**Which of the crystals that contain zirconium has the wanted formation energy**

The task: among 11 crystals that contain zirconium, find a crystal with a formation energy of -0.553 eV/atom, within 0.100 eV/atom. VASP with r2SCAN calculates one candidate after another.

Earlier calculations provide the following values of the mean nearest-neighbour distance for the candidates.

```
candidate    structure  mean nearest-neighbour distance (Å)
BaSrZr2O6        Fm-3m                                 2.26
NaZr2BiO6         P4mm                                 2.10
ZrRu2         P6_3/mmc                                 2.69
ZrSnPb2O6           Pm                                 2.10
Zr6CN5            C2/m                                 2.28
ZrTaSi4           C2/m                                 2.53
KLaZrSnO6          I-4                                 2.18
ZrHfTi2N2         Amm2                                 2.14
Zr3HfO8          P-42m                                 2.06
ZrCuGe2         P4/nmm                                 2.60
Ba3CaZr4O12      P-42m                                 2.22
```

The choice follows a trend from earlier results for crystals that contain zirconium: those with a larger mean nearest-neighbour distance mostly have a higher formation energy.

The search starts with BaSrZr2O6, whose formation energy comes out as -3.622 eV/atom. A larger mean nearest-neighbour distance should raise the value, so we try ZrRu2 (2.69 Å) and find -0.412 eV/atom. The last two points, on a straight line, place the target near a mean nearest-neighbour distance of 2.67 Å. We choose ZrCuGe2, whose mean nearest-neighbour distance of 2.60 Å comes closest, and obtain -0.513 eV/atom. The crystal thus fulfils the condition, and the search ends after three runs.